Screening of crystals that contain silicon for a wanted minimum direct gap

To identify which of 10 crystals that contain silicon reaches a minimum direct gap of 5.607 eV, within 0.200 eV, the candidates are calculated in turn with r2SCAN+rVV10 in the unnamed plane-wave code.

For each candidate, the mean nearest-neighbour distance from earlier calculations is shown in the table.

```json
[
  {"candidate": "ZrSi3O8", "structure": "Cmmm", "mean nearest-neighbour distance (Å)": 1.808},
  {"candidate": "CdSiO3", "structure": "R-3", "mean nearest-neighbour distance (Å)": 1.860},
  {"candidate": "SiPbO3", "structure": "Cmcm", "mean nearest-neighbour distance (Å)": 1.943},
  {"candidate": "Y2ZrSiO7", "structure": "Cm", "mean nearest-neighbour distance (Å)": 1.853},
  {"candidate": "MgZnSi2N4", "structure": "Pc", "mean nearest-neighbour distance (Å)": 1.815},
  {"candidate": "Sr2SiN2Cl2", "structure": "C2/m", "mean nearest-neighbour distance (Å)": 2.253},
  {"candidate": "Ru2SiGe", "structure": "P2_1", "mean nearest-neighbour distance (Å)": 2.408},
  {"candidate": "Y2SiSnO7", "structure": "Cm", "mean nearest-neighbour distance (Å)": 1.843},
  {"candidate": "SiGeN2O", "structure": "Cm", "mean nearest-neighbour distance (Å)": 1.696},
  {"candidate": "ZrSi2O6", "structure": "C222", "mean nearest-neighbour distance (Å)": 1.650}
]
```

For crystals that contain silicon, a larger mean nearest-neighbour distance has mostly been found together with a smaller minimum direct gap. The next candidate is chosen on this basis.

The search starts with Sr2SiN2Cl2, giving 3.585 eV. This is too low, so a crystal with a smaller mean nearest-neighbour distance is taken next: CdSiO3, with 1.860 Å. It gives 3.287 eV. For CdSiO3, the value departs from the target against expectation. Evidently more than the mean nearest-neighbour distance matters, and further candidates are calculated. As the value is too low, ZrSi2O6 is calculated next, its mean nearest-neighbour distance being smaller at 1.650 Å. The result is 5.706 eV. This crystal is therefore the one sought, and the search is ended.